**Finding the biaxial strain in its plane that gives CdPbO2 (single layer) a chosen mean nearest-neighbour distance**

We vary the biaxial strain in its plane for CdPbO2 (single layer). The goal is a mean nearest-neighbour distance of 2.253 Å, within 0.002 Å. The calculations use PBE+D3 in CP2K 2026.2. The calculations can be done only at -2, -1, 0, +1 and +2 %.

The first setting tried is 0 %. It yields 2.264 Å. So far the result is too high. Since stretching a crystal usually moves its atoms apart, we move to -1 %. The result is 2.254 Å. The result agrees with 2.253 Å within the tolerance. The search ends after two runs.